**Tuning the minimum optical phonon frequency of InCu2Au (F-43m) through the pressure**

Which pressure brings the minimum optical phonon frequency of InCu2Au (F-43m) to 86.7 cm⁻¹, give or take 1.0 cm⁻¹? Runs with SevenNet-l3i5 in SevenNet 0.13.0 settle it. The available runs cover 0, 4, 8, 12 and 16 GPa and nothing in between.

The search opens at 0 GPa, where the result is 79.4 cm⁻¹. With the first run at an extreme setting already falling short, the search can move in one direction only. It continues with 4 GPa and obtains 87.2 cm⁻¹. This lies close enough to the target to end the search. By interpolation between the runs, the setting for exactly 86.7 cm⁻¹ is roughly 3.74 GPa.